We seek the share of Ga replaced by Al at which Ga3InAs4 (P-43m) attains a band gap of 1.7 eV to within 0.1 eV, determining it through HSE06@PBE calculations in GPAW. All crystals were first relaxed at the PBEsol level, and these structures were then used throughout. Only the settings 0, 16.7, 83.3 and 100 % are accessible to the calculations, which restricts the comparison to these points.

The search begins at 100 %, where the result is 2.1 eV. A value that is too high at the very end of the range leaves only the settings on one side to be tried, and the search accordingly moved to 16.7 %, where the result was 1.0 eV. Drawing a straight line through the last two points suggests roughly 70 %, so the run is made at the nearest setting, 83.3 %, which yields 1.7 eV. Since this meets the target of 1.7 eV within the tolerance, the search ended here, having required three runs in all.

Each of the calculations discussed above is listed in the table that follows, in the order in which it was run.

| share replaced (%) | band gap (eV) |
|---|---|
| 100 | 2.1 |
| 16.7 | 1.0 |
| 83.3 | 1.7 |